The question is which biaxial strain in the (001) plane brings the in-plane stress of SiGe (P2_1/m) to 1.76 GPa, within 0.40 GPa. It is answered by r2SCAN calculations carried out with the unnamed plane-wave code. Runs are available at -2, -1, +1 and +2 % and at no intermediate or further settings.

At -2 %, the first calculation gives -4.17 GPa. The result so far is too low. Since more stretching needs more tensile stress, the next run used +1 %, which gave 1.93 GPa. Since this is close enough to 1.76 GPa, the search is complete. The interpolated setting that gives exactly 1.76 GPa is about +0.92 %.